Our goal is to find, among 10 crystals of space group P6_3/m, a crystal with a maximum zone-centre phonon frequency without LO shift of 226.49 cm⁻¹, to within 30.00 cm⁻¹. The maximum zone-centre phonon frequency without LO shift is calculated with PET-MAD-S 1.6 in UPET, one candidate at a time.

Each candidate's volume per atom is already known from earlier calculations, and the table collects them:

```
candidate  volume per atom (Å³)
BaMo3Te3                  26.60
Si3N4                     10.39
LaCl3                     26.94
Si3As3N                   20.51
Sn3N4                     16.75
LaBr3                     31.54
Sc3Ru2                    19.81
Ge3P4                     23.77
Ge3N4                     12.31
LaI3                      40.02
```

We can use a trend from earlier results: among crystals of space group P6_3/m, when the volume per atom goes up, the maximum zone-centre phonon frequency without LO shift mostly goes down. So when the maximum zone-centre phonon frequency without LO shift should be lower, we pick a candidate whose volume per atom is larger.

Starting with Sn3N4, the maximum zone-centre phonon frequency without LO shift is 756.00 cm⁻¹.

The result exceeds the target, so a larger volume per atom is needed. LaBr3 has 31.54 Å³ and gives 159.34 cm⁻¹.

A straight line through the last two results puts the target at a volume per atom of about 29.88 Å³. Of the crystals left, LaCl3 comes closest with 26.94 Å³, and it gives 247.38 cm⁻¹.

This result is close enough to 226.49 cm⁻¹, which makes it the crystal we were after.